Goal: find among 16 crystals of three elements one with a density of 11.1 g/cm³ within 0.3 g/cm³. Candidates are calculated one after another using PBEsol in VASP 6.6.1. Candidates and their known mean atomic mass:

```
candidate          mean atomic mass (u)
Cd4TeSe3 (Pmm2)                  101.77
CdGe3S4 (R3m)                     57.32
NaLi5Sb2 (P3m1)                   37.65
NiCuSn (I4/mmm)                   80.32
Re2WO9 (P4/mmm)                   58.35
Ge2SnPb (P-4m2)                  117.79
ZrVHg (I4mm)                     114.25
GdIrSi3 (I4mm)                    86.75
Co3NiC2 (Pm)                      43.25
V6BC3 (Amm2)                      35.25
NbAlOs2 (Heusler)                125.09
Sc5C3N (P6_3mc)                   30.54
Cd3SnTe4 (Pm-3m)                 120.79
Ni4Bi3Sb (P-6m2)                 122.93
CdSnSe2 (P-4m2)                   97.27
Ba2PdH6 (Cmce)                    43.01
```

Among crystals of three elements, a higher mean atomic mass mostly goes with a higher density. This is known from earlier results. The search uses it to pick candidates. Starting candidate: Ge2SnPb, with 6.5 g/cm³. The result is below the target. NbAlOs2 has a higher mean atomic mass (125.09 u) and is tried next. It gives 14.2 g/cm³. A straight line through the last two results puts the target at a mean atomic mass of about 122.15 u. Ni4Bi3Sb comes nearest among those left, at 122.93 u. It gives 11.1 g/cm³. This is the crystal that was looked for. The search ends here.